Calculations with PBE0@PBE in GPAW are used to determine the biaxial strain in the (001) plane at which ZrHfO4 (P-4m2) attains a band gap of 6.824 eV, to within 0.010 eV. Before these calculations were made, the structures had been relaxed with a different method, PBEsol. It should be kept in mind that the available settings are restricted to 0, +0.5, +1 and +1.5 %, and no calculation can be performed between or beyond them.

We begin at 0 %, where the calculation gives 7.000 eV. The search began at an end of the available settings, where the result proved too high. With every remaining option on the opposite side, the natural next step was +1 %, and it produced 6.830 eV. At +1 % the value of 6.830 eV is close enough to 6.824 eV, and the search is complete after two runs.